# Finding the pressure that gives Cd4SiSnO8 (P2/m) a chosen lattice parameter c

The aim here is to find the pressure at which the lattice parameter c of Cd4SiSnO8 (P2/m) comes to 9.6981 Å, within 0.0080 Å. Each step is an LAK calculation run in VASP 6.6.1. Since calculations could be done at 0, 1.5, 3, 4.5 and 6 GPa only, the question must be answered among these values.

The search opens with a run at 0 GPa, which gives 9.8491 Å. Because pressure usually shortens the lattice parameters and the current value is too high, the search moves to 1.5 GPa. The result there is 9.8049 Å. The linear estimate from the last two runs is about 5.1 GPa. The nearest setting we can use is 4.5 GPa, giving 9.7291 Å. Fitting a straight line to the last two runs puts the target at about 5.7 GPa. We take 6 GPa, as close as we can get, and find 9.6936 Å. We have thus reached 9.6981 Å within the tolerance, and the search finishes here.

The runs described above are listed below in the order in which they were carried out.

```
pressure (GPa),c (Å)
0,9.8491
1.5,9.8049
4.5,9.7291
6,9.6936
```